Using r2SCAN in VASP, we calculate the formation energy of 11 crystals that contain indium one at a time until we find one at -0.3738 eV/atom, within 0.0500 eV/atom.

Earlier calculations already give the mean nearest-neighbour distance for every candidate. These values are collected here.

```
candidate        structure  mean nearest-neighbour distance (Å)
Li2InCu            Heusler                               2.7016
Al2InN3              I-4m2                               1.9453
Al5In3N8              P3m1                               1.9367
Al2InBAs4               Cm                               2.3050
Sc3In2N5              C2/m                               2.2473
AlGa4In3P8              Pm                               2.3928
InAuGe        half-Heusler                               2.7869
SrMnInO4              I4mm                               2.0319
Al5InP6               C222                               2.3835
Sr4AlIn3Sn4           P3m1                               3.0433
ScAl2Ga2InN6            Cm                               1.9447
```

Earlier results for crystals that contain indium show that those with a larger mean nearest-neighbour distance mostly have a higher formation energy. We use this to guide the choice of candidates.

We started with InAuGe, which gives 0.1058 eV/atom. Too high. We therefore moved to a smaller mean nearest-neighbour distance and took AlGa4In3P8, with 2.3928 Å. It yields -0.4523 eV/atom. The target lies higher, so we went to a crystal with a larger mean nearest-neighbour distance: Li2InCu, at 2.7016 Å, which gives -0.1432 eV/atom. After three runs, we stop here without a suitable crystal. To meet the target of -0.3738 eV/atom, the mean nearest-neighbour distance should lie between 2.3928 Å and 2.7016 Å, as both our results and the search rule indicate. No remaining candidate has mean nearest-neighbour distance in that interval. The closest we came was AlGa4In3P8, with -0.4523 eV/atom.